At what biaxial strain in the (001) plane is the density of SnSiO4 (Pmn2_1) equal to 5.69 g/cm³, within 0.02 g/cm³? We settle this with rigid-ion Morse calculations in LAMMPS 22 Jul 2025. Calculations can be done at -2.4, -1.2, 0, +1.2 and +2.4 % and at no other settings.

A first run at 0 % comes out at 5.76 g/cm³. So far the result is too high. We know that stretching a crystal usually lowers its density. That points us to +2.4 %, and this run gives 5.61 g/cm³.

From a linear estimate, the target should lie near +1.1 %. The closest setting available is +1.2 %, giving 5.69 g/cm³. This lands close enough to 5.69 g/cm³, and we stop.